We screen 11 crystals that contain tellurium for a transverse speed of sound of 1.78 km/s, with a tolerance of 0.02 km/s. Each calculation uses PET-MAD-S 1.6 in UPET and treats a single candidate. Earlier calculations give the volume per atom of each candidate, as listed below.

| candidate | volume per atom (Å³) |
|---|---|
| Zn4TeS3 (Amm2) | 21.74 |
| Sb4Te4SeS (Pm) | 32.28 |
| NaLaTeSe (R3m) | 31.24 |
| LaTe (wurtzite) | 45.83 |
| SnPb5TeSe5 (P3m1) | 30.16 |
| Sn4Te3SeS4 (R3m) | 28.19 |
| Sn2Pb2Te3Se (C2/m) | 32.51 |
| CsYZnTe3 (Cmcm) | 36.59 |
| GaCuTeSe (P3m1) | 24.68 |
| Zn3CdTe4 (P-43m) | 30.10 |
| Cd4TeS3 (Cm) | 27.58 |

Earlier results for crystals that contain tellurium show that a larger volume per atom mostly goes with a lower transverse speed of sound. This trend guides the choice of candidates.

Our first candidate, SnPb5TeSe5, yields 1.70 km/s.

This falls short of the target. The next candidate has a smaller volume per atom. We choose Sn4Te3SeS4, with 28.19 Å³, which yields 1.78 km/s.

It matches 1.78 km/s within the tolerance. The search ends after two runs.